Calculations with rev-vdW-DF2 in CP2K are used to find the biaxial strain in the (0001) plane at which the minimum direct gap of WMoSeS3 (P3m1) comes to 0.88 eV, within 0.02 eV. The available runs cover -1.6, -0.8, 0, +0.8 and +1.6 % and nothing in between.

Starting from 0 %, the calculation gives 1.05 eV. To see which way the value moves after a first result that is too high, we add a run at +0.8 % and obtain 0.95 eV. A linear estimate from the last two results points to about +1.36 %. We run the nearest available setting, +1.6 %, and get 0.87 eV. The value meets the target of 0.88 eV within the tolerance. The search is complete after three runs.